At which biaxial strain in the (001) plane does the in-plane stress of TaNbAsP (Pmm2) reach -5.8 GPa, within 0.6 GPa? Calculations with r2SCAN in VASP answer this. We can run at -1.5, -0.75, +0.75 and +1.5 % and at no other setting.

At +0.75 %, the starting value is 2.8 GPa.

With the value too high and given that more stretching needs more tensile stress, the search continues at -1.5 %: -5.7 GPa.

That matches -5.8 GPa within tolerance, so the search stops here, after two runs.